The task is to find the thickness of a film with (001) faces at which Li2TiF6 (P4_2/mnm) has a band gap of 5.184 eV, to within 0.006 eV. The band gap is calculated with r2SCAN+D3(BJ)-ATM in the unnamed code. The available settings are 4.5, 9.1, 13.6 and 18.1 Å, and no other values can be run.

At 13.6 Å, the first calculation gives 5.148 eV. The first result falls short of the target. A second point is needed to see the direction, so we calculate at 4.5 Å and get 5.257 eV. The target lies between the results at 4.5 Å and 13.6 Å, so the next run is at 9.1 Å, between the two. It gives 5.181 eV. Since this value lies within the tolerance, no further run is needed.